### Tuning the transverse speed of sound of SnO2 (rutile) by share of Sn replaced by Si

Using VASP with PBEsol, we change the share of Sn replaced by Si for SnO2 (rutile) until its transverse speed of sound lies within 0.100 km/s of 3.807 km/s. Only 25, 50, 75 and 100 % are available as settings for the runs.

At 100 %, the first result is 7.070 km/s.

The first run used an end setting of the range and its result was too high, so only settings on one side remain. The next is 50 %, which gives 4.042 km/s.

Right direction, too small a step. The next run is further on, at 25 %, and gives 3.756 km/s.

That meets the target 3.807 km/s within the tolerance. Search complete after three runs.

By interpolation, the setting for exactly 3.807 km/s is about 29.5 %.

All runs described above appear below in the order in which they were carried out.

| share replaced (%) | transverse speed of sound (km/s) |
|---|---|
| 100 | 7.070 |
| 50 | 4.042 |
| 25 | 3.756 |